# TiCu (P4/nmm): locating a target volume per atom as a function of strain along [100] under uniaxial stress

For TiCu (P4/nmm), the strain along [100] under uniaxial stress yielding a volume per atom of 14.479 Å³ to within 0.006 Å³ is sought. PBE calculations with VASP are used for this purpose. Only the settings -1.6, -0.8, 0, +0.8 and +1.6 % were accessible to the calculations.

A value of 14.388 Å³ results from the initial calculation at -1.6 %. 0 % was tried next, because the value so far was too low and stretching a crystal usually gives it more volume. It gave 14.448 Å³.

A linear estimate from the last two runs places the target near +0.83 %, so the closest available setting, +0.8 %, is used next and yields 14.480 Å³. The target of 14.479 Å³ is thus met within the tolerance, and no further runs were required.